## Finding the share of Zr replaced by Hf at which ZrSi (Cmcm) reaches a given mean nearest-neighbour distance

The task is to determine at which share of Zr replaced by Hf the mean nearest-neighbour distance of ZrSi (Cmcm) comes to 2.5744 Å within 0.0004 Å. Each run is a PET-OMat-S calculation in UPET. Only the settings 0, 12.5, 62.5, 87.5 and 100 % are open to calculation, so the search proceeds over this list alone.

The first run, at 87.5 %, gives 2.5756 Å. This is too high, and a single run does not tell us which way to go, so we make a second run at 62.5 %. It gives 2.5826 Å. Since the value moved away from the target, we go to 100 % on the other side instead and find 2.5734 Å. The target of 2.5744 Å falls between the results for 87.5 % and 100 %, two neighbouring settings, and neither of these results lies within the tolerance. The nearer is 100 %, at 2.5734 Å. If the result changed linearly between the two settings, the target would be reached at about 94 %.